Adjusting strain along [0001] under uniaxial stress to bring Co3Si (P6_3/mmc) to a target density

I search for the strain along [0001] under uniaxial stress that gives Co3Si (P6_3/mmc) a density of 8.42 g/cm³ (tolerance 0.01 g/cm³), calculating with HSE06 in the unnamed code. The settings available to me are 0, +1, +2 and +3 %, and no others.

Run 1, at 0 %, gives 8.52 g/cm³. The last result is too high, and stretching a crystal usually lowers its density. I therefore chose +1 % as the next setting. Result: 8.47 g/cm³. The linear estimate from the last two runs is about +2.0 %. Nearest setting available: +2 %. Result: 8.42 g/cm³. The run at +2 % gives 8.42 g/cm³, which meets the target. I stop here after three runs.